Which of 11 crystals of space group R3m has a mean nearest-neighbour distance of 2.084 Å, within 0.030 Å? The mean nearest-neighbour distance is calculated for one candidate at a time with PBEsol in VASP. Each candidate is listed below together with its known mean atomic mass.

| candidate | mean atomic mass (u) |
|---|---|
| B7Sb4P3 | 46.83 |
| Si4Ge4SnC | 53.36 |
| KLiIBr | 63.21 |
| ZrHfGeN | 89.09 |
| Al3In2SbAs4 | 73.20 |
| Al3InSb4 | 85.35 |
| Al4SbP3 | 40.33 |
| AgBS2 | 45.70 |
| ZrNb4C2N3 | 52.89 |
| LiAlS2 | 24.51 |
| Ge2TeSe | 87.96 |

Previous calculations on crystals of space group R3m show that a larger mean nearest-neighbour distance is mostly found together with a higher mean atomic mass. The next candidate is chosen with this in mind.

The search starts with ZrNb4C2N3, and the result is 2.202 Å. The result is too high, so a crystal with a lower mean atomic mass is taken next: AgBS2, with a mean atomic mass of 45.70 u. It gives 1.992 Å. A straight line through the last two results puts the target at a mean atomic mass of about 48.85 u. Of the remaining candidates, B7Sb4P3 comes closest (46.83 u), and it gives 2.068 Å. Since the value is sufficiently close to the target of 2.084 Å, this is the crystal that was being looked for. The search required three runs.